Finding the strain along [010] under uniaxial stress that gives Al8Sb4As3P (C2) the wanted volume per atom

For Al8Sb4As3P (C2), the volume per atom should come to 25.77 Å³, within 0.01 Å³, and the task is to find the strain along [010] under uniaxial stress that does this. Calculations are made with r2SCAN in VASP 6.6.1. For reference, the settings that can be run are -1.5, -0.75, 0, +0.75 and +1.5 %. Values in between cannot be computed directly.

The run at 0 % comes out at 25.63 Å³.

So far the result is too low. It is known that stretching a crystal usually gives it more volume. That points to +1.5 % as the next setting, and it gives 25.77 Å³. That is close enough to the target of 25.77 Å³, and the search stops after two runs.